**Which biaxial strain in the (10-10) plane brings ZrHf7N8 (P-6m2) to the target strain normal to the plane?**

We want the biaxial strain in the (10-10) plane that brings the strain normal to the plane of ZrHf7N8 (P-6m2) to 1.0 %, allowing 0.1 % either way. Calculations with PBEsol in VASP settle this. Calculations are only available at the following settings: -2, -1, +1 and +2 %.

Our first run is at +1 % and gives -0.5 %. So far the result is too low. We know that a crystal that is stretched in a plane usually gets thinner across it, and that points the search toward -1 %. The run with -1 % gave 0.5 %.

A straight line through the last two runs reaches the target at about -2.0 %. The nearest available setting is -2 %, which gives 1.1 %. That is within the tolerance, so the search stops here.